The lattice parameter b of TaNbTe5 (Pm) should come to 5.4571 Å (tolerance 0.0100 Å). The pressure is varied, and each setting is calculated with PBE in VASP. The available settings are 0, 2, 4 and 6 GPa, and no others can be run.

At 0 GPa the result is 5.5751 Å. Current value too high. As pressure usually shortens the lattice parameters, 4 GPa is the setting to try now. It gives 5.4323 Å.

The runs at 0 GPa and 4 GPa bracket the target. A run at 2 GPa in between gives 5.5004 Å. No setting meets the tolerance. The target of 5.4571 Å lies between the results of 2 GPa and 4 GPa, which are neighbours, but neither is close enough. Closest is 4 GPa, at 5.4323 Å. A straight line between the two results reaches the target at about 3.3 GPa.